The goal is a minimum direct gap of 4.49 eV for CsBr (rock salt), within 0.02 eV. The setting varied is the pressure. Calculations use PBEsol in VASP. Runs are possible only at the following settings: 0, 1, 2 and 3 GPa.

The first run is at 0 GPa. It gives 4.32 eV. The first run used the setting at one end of the range, and its value is too low. Only settings on one side of it remain. The next run uses 2 GPa. It gives 4.60 eV. The linear estimate through the two latest points is 1.2 GPa. Rounded to an available setting, this is 1 GPa. The calculation there gives 4.48 eV. This value lies within the tolerance. The search is complete after three runs.

The following table summarizes every run. Rows follow the order in which the runs were made.

| pressure (GPa) | minimum direct gap (eV) |
|---|---|
| 0 | 4.32 |
| 2 | 4.60 |
| 1 | 4.48 |